This search covers 12 films that contain cadmium. It seeks an ionisation energy of 5.877 eV (tolerance 0.030 eV) and calculates it with PBE in VASP 6.6.1 for one candidate at a time.

Known mean nearest-neighbour distance of the candidates, from earlier calculations, is listed below.

```
candidate,crystal structure,film,mean nearest-neighbour distance (Å)
Cd3TeSe2(11-20),P3m1,6.7 Å,2.6688
Zn4CdSe4S(100),Imm2,4.1 Å,2.3784
ScInCdO4(11-20),R3m,8.7 Å,2.1023
CdSnO3(100),C2/m,17.4 Å,2.0954
CdTe(11-20),wurtzite,9.3 Å,2.8110
ZnCdTe2(11-20),P3m1,9.0 Å,2.6831
Cd5Te3Se2(110),–,"12 Å, Se at the surface",2.7443
Mg2ZnCdO4(11-20),P3m1,5.0 Å,1.9588
HgCdTe2(11-20),R3m,7.0 Å,2.8219
ZnCdHg2S4(010),Cm,10.3 Å,2.4344
Cd3HgSe2S2(010),Cm,10.8 Å,2.5658
Cd3Hg2Te4Se(100),I-4m2,9.3 Å,2.7683
```

Earlier results show a pattern for films that contain cadmium. Those with a larger mean nearest-neighbour distance mostly have a lower ionisation energy, which guides the next pick.

1. The first candidate is ZnCdHg2S4(010). Its ionisation energy comes out at 5.789 eV.
2. Too low. Next comes Zn4CdSe4S(100), with a smaller mean nearest-neighbour distance of 2.3784 Å, giving 5.867 eV.

The match to 5.877 eV identifies this crystal as the one sought. Two runs were made in all.